Finding a suitable band gap among crystals that contain gallium

Which of 9 crystals that contain gallium has a band gap of 5.8 eV, to within 0.2 eV? We calculate the band gap for one candidate at a time, using PBE0 in VASP. A separate method, PBEsol, was used to relax the crystal structures before these calculations were run. The mean atomic mass is already known for all the candidates. It is listed below.

| candidate | structure | mean atomic mass (u) |
|---|---|---|
| Ga3SbAsP | P3m1 | 73 |
| GaCuW2O8 | P2 | 52 |
| Ga2Ag2SeS3 | P1 | 66 |
| Al3GaO6 | R3 | 25 |
| AlGaAg2O4 | P-3m1 | 47 |
| Ga6SbAsP4 | Cm | 62 |
| Al5GaN6 | C2/m | 24 |
| BaSrVGaO6 | F-43m | 44 |
| Y2Sc6AlGaN10 | P1 | 34 |

Earlier results for crystals that contain gallium show that those with a higher mean atomic mass mostly have a smaller band gap. We use this to guide our choice.

The search starts with Ga2Ag2SeS3, for which we obtain 0.0 eV. Since the value is too low, we look for a lower mean atomic mass. Al5GaN6 has 24 u, and its result is 5.8 eV. This is within the tolerance, so this crystal is the one we were looking for.